Target: a volume per atom of 10.03 Å³ within 0.07 Å³, among 11 crystals of space group P2/m. Each candidate was calculated individually with rigid-ion Morse using LAMMPS.

Each candidate is listed below with its mean atomic mass, which was available before the search.

```
candidate  mean atomic mass (u)
MnNiO2                       36
SiGeSn2O8                    39
ZrSiGe2O8                    33
SiGe3O8                      31
Zr2GeSnO8                    42
Si3SnO8                      28
ZrGe3O8                      36
Ti3SiO8                      25
MnNi3O4                      37
SiSn3O8                      43
ZrSi3O8                      25
```

For crystals of space group P2/m, earlier results indicate that the volume per atom tends to be larger when the mean atomic mass is higher. This was used to select the next candidate.

1. The search starts with Si3SnO8, which gives 9.18 Å³.
2. To raise the result, a candidate with a higher mean atomic mass was selected: MnNiO2, with 36 u. It gives 10.05 Å³.

With this result within the tolerance, the search is complete. It required two runs.